We sought the biaxial strain in its plane at which the work function of Zr2VWSe8 (single layer) reaches 5.165 eV, within 0.007 eV, using PBE calculations in SIESTA. Each structure had been relaxed with PBEsol before the present calculations. Only the settings 0, +1.2, +2.4 and +3.6 % are accessible in the present set of runs.

At +1.2 %, the initial calculation yields 5.212 eV. This is too high. Since one run does not show which direction to take, a second run was made at +2.4 %, giving 5.262 eV. The linear estimate from the last two runs is about +0.1 %. Choosing the nearest setting, 0 %, gives 5.167 eV. No further settings were tried, as this value falls within the tolerance. The search thus required three runs.

Below, each run discussed in this section is listed in the sequence in which it was made.

| strain (%) | work function (eV) |
|---|---|
| 1.2 | 5.212 |
| 2.4 | 5.262 |
| 0 | 5.167 |